**Which shear strain between [11-20] and [1-100] gives NiO (R-3m) the wanted mean nearest-neighbour distance**

Runs with PBE in VASP are used to locate the shear strain between [11-20] and [1-100] at which the mean nearest-neighbour distance of NiO (R-3m) equals 2.084 Å, within 0.002 Å. Runs can be set up at 0, +1.8, +3.6 and +5.4 %. Intermediate settings are not possible.

First run at 0 %: 2.096 Å. The starting setting was the end of the available range, and its value was too high. The search can move in one direction only. Next: +1.8 %, giving 2.085 Å. That meets the target 2.084 Å within tolerance. Search stopped after two runs.